The question is which of 11 crystals that contain antimony has a band gap of 0.243 eV, within 0.040 eV. The band gap is calculated with PBE in ABINIT 10.8.3, one candidate after the other. Structure relaxation was done with PBEsol prior to the calculations listed here. For all candidates, the mean atomic mass is known in advance:

| candidate | structure | mean atomic mass (u) |
|---|---|---|
| LuNiSb | half-Heusler | 118.47 |
| Li3Sb | Fm-3m | 35.65 |
| AlGaSbP | P3m1 | 62.36 |
| Mg2SbCl | P3m1 | 51.45 |
| NaSb | P4/mmm | 72.38 |
| InAlSb2 | P3m1 | 96.33 |
| GaInSb2 | P3m1 | 107.02 |
| NbPb2SbO6 | Amm2 | 72.51 |
| Al3SbAsP | Cm | 51.43 |
| TaSbO5 | Pmma | 54.67 |
| In4Sb2AsP | R3m | 101.09 |

The choice follows a trend seen in earlier results for crystals that contain antimony. When the mean atomic mass is higher, the band gap is mostly smaller.

1. The first candidate is Al3SbAsP. Its band gap comes out as 0.877 eV.
2. Too high. We pick a candidate with a higher mean atomic mass, InAlSb2 (96.33 u). The result is 0.443 eV.
3. By a straight line through the last two points, the target lies at a mean atomic mass near 117.02 u. We pick LuNiSb, with 118.47 u. It gives 0.218 eV.

This is the crystal the search looked for.